I looked for the biaxial strain in the (001) plane at which Ta2Se8I (I422) has a strain normal to the plane of −0.151 %, allowing 0.020 % either way, using PBE in GPAW. The calculations can only be carried out at -1.6, -0.8, +0.8 and +1.6 %, so the answer is limited to these settings.

The first run, at +0.8 %, gave −0.103 %. It is known that a crystal that is stretched in a plane usually gets thinner across it. As the value was too high, the next run used +1.6 %, and the result was −0.148 %. With this result the target is met within the tolerance, after two runs.